## A search of crystals of space group I4/mmm for a given formation energy

Which of 12 crystals of space group I4/mmm has a formation energy of −0.4432 eV/atom, within 0.0600 eV/atom? The formation energy is calculated with PBEsol in the unnamed plane-wave code, one candidate at a time. The following table gives the mean atomic mass, known in advance, for all candidates:

| candidate | mean atomic mass (u) |
|---|---|
| Au2Pd | 166.79 |
| NbAl5Pt2 | 77.25 |
| Sr2ZnCu2S2O2 | 51.54 |
| Fe3Co5 | 57.78 |
| CoAuSn | 124.87 |
| Nb8Cr | 88.36 |
| Ti2Pd | 67.38 |
| Sr2CoCu2S2O2 | 50.82 |
| CaAg2Ge2 | 80.22 |
| LaScPb | 130.36 |
| Ba2SrTi4PbO12 | 47.65 |
| VIr3 | 156.90 |

For crystals of space group I4/mmm, mean atomic mass and formation energy mostly rise together in earlier results. A higher mean atomic mass thus points to a higher formation energy. This rule is limited to crystals of space group I4/mmm. Ba2SrTi4PbO12 is calculated first and gives −3.0171 eV/atom. The value falls short. A higher mean atomic mass should help, so Au2Pd (166.79 u) is next. It gives −0.0754 eV/atom. A linear estimate from the last two results points to a mean atomic mass of about 151.89 u. The closest candidate left is VIr3, with 156.90 u. Its result is −0.4050 eV/atom. VIr3 meets the target with −0.4050 eV/atom. That took three runs.